The aim is to find the strain along [010] under uniaxial stress at which NiPtSi2 (Pmn2_1) has a volume per atom of 13.53 Å³ to within 0.01 Å³, using PBEsol in VASP 6.6.1. Calculations can only be run at the following settings: -3, -1.5, 0, +1.5 and +3 %.

At 0 % the result is 13.44 Å³. Because stretching a crystal usually gives it more volume, a result that is too low calls for a move towards +1.5 %. That run gives 13.51 Å³.

Right direction, not far enough: the run at +3 % yields 13.56 Å³. No available setting hits 13.53 Å³ closely enough. It sits between the values for the neighbouring settings +1.5 % and +3 %, with +1.5 % the closer at 13.51 Å³. A linear estimate between the two reaches the target at about +2.1 %.